## Searching crystals of three elements for a given longitudinal speed of sound

Among 13 crystals of three elements, we seek a longitudinal speed of sound of 5.467 km/s, allowing a deviation of 0.100 km/s. Calculations with SevenNet-l3i5 in SevenNet proceed one candidate at a time.

We know the mean atomic mass of all candidates in advance, as the table below shows.

```
candidate  structure  mean atomic mass (u)
InAlN2          P3m1                    42
Ir3RuO8         Cmmm                    67
CrFeB2        I4_1md                    32
Co3Ni2Ag       P-3m1                    67
VNi3N          Pm-3m                    48
GaAlP2         P-4m2                    40
NbSeF2        P4/mmm                    52
MnAlPb        P4/nmm                    96
TaSiC2          P3m1                    58
HfSi3S8         C2/m                    43
TiAlAs2        P-4m2                    56
ReMoO6        P4/mmm                    47
W3SnC          Pm-3m                   136
```

The choice of the next candidate follows a trend seen in earlier results for crystals of three elements: a higher mean atomic mass mostly comes with a lower longitudinal speed of sound.

The search starts with InAlN2. Its longitudinal speed of sound is 6.728 km/s.

The value lies above the target. We therefore choose Co3Ni2Ag, with a higher mean atomic mass of 67 u, and obtain 5.397 km/s.

The crystal therefore satisfies the condition, and the search stops here.